Which of 12 crystals that contain lanthanum has a maximum zone-centre phonon frequency without LO shift of 152.3 cm⁻¹, within 20.0 cm⁻¹? We calculate the maximum zone-centre phonon frequency without LO shift of one candidate at a time with PBEsol in the unnamed code.

The following table collects the volume per atom of each candidate, as known from earlier calculations.

\begin{tabular}{lr}
\hline
candidate & volume per atom (Å³) \\
\hline
LiLaGe (P6\_3mc) & 22.69 \\
LaScPb (I4/mmm) & 29.19 \\
Cs2LiLaF6 (Fm-3m) & 17.82 \\
LaAl2BiO6 (I-42m) & 10.74 \\
LaCrSbO (P4/nmm) & 19.91 \\
LaTe (rock salt) & 32.63 \\
LaTiAl4 (P6/mmm) & 19.65 \\
LaIr5 (P6/mmm) & 17.48 \\
Ca2LaRuO6 (R-3) & 13.79 \\
La4FeRu3Si4 (I-42m) & 20.39 \\
LaScTa2O8 (Cm) & 13.28 \\
LaWO4 (Cmmm) & 14.24 \\
\hline
\end{tabular}

Earlier results for crystals that contain lanthanum show that those with a larger volume per atom mostly have a lower maximum zone-centre phonon frequency without LO shift. This trend guides the choice of candidates. LaScPb goes first, with a maximum zone-centre phonon frequency without LO shift of 203.2 cm⁻¹. Since the value lies above the target, we choose LaTe for its larger volume per atom, 32.63 Å³. Its result is 156.2 cm⁻¹. The result meets the target of 152.3 cm⁻¹, so this crystal is the answer.